At which share of Se replaced by S does the lattice parameter a of Zn3CdTeSe3 (Pmm2) reach 4.16 Å, within 0.01 Å? Calculations with PET-OMat-S in UPET answer this. We are restricted to the settings 0, 33.3, 66.7, 83.3 and 100 %, since these are the only ones for which calculations can be run.

The first run, at 83.3 %, gives 4.09 Å. Too low, then. To learn which way the value moves, a second run is made at 66.7 %, yielding 4.10 Å. The step was in the right direction but too short. A run further on, at 33.3 %, gives 4.16 Å. The target of 4.16 Å is thus met within the tolerance, and the search ends.